So for Al4Sb3P (P-4m2), we're looking for the shear strain between [001] and [110] where the band gap comes out at 1.55 eV, within 0.01 eV. The runs are GLLB-SC, done in GPAW. We didn't relax the structures in this step. They'd been relaxed with PBEsol before. We can't pick any setting we like. We can run at 0, +1.5, +3 and +4.5 %, and only there.

First run: 0 %. Result: 1.58 eV.
The first run used the extreme setting. Its value came out too high. That leaves one direction. We try +3 % and get 1.49 eV.
Draw a straight line through the last two runs. It hits the target at about +1.0 %. The nearest setting we can use is +1.5 %. There we get 1.55 eV.
That does it. The value at +1.5 % is 1.55 eV, within range of 1.55 eV.

This table collects the runs we just went through, in order.

| strain (%) | band gap (eV) |
|---|---|
| 0 | 1.58 |
| 3 | 1.49 |
| 1.5 | 1.55 |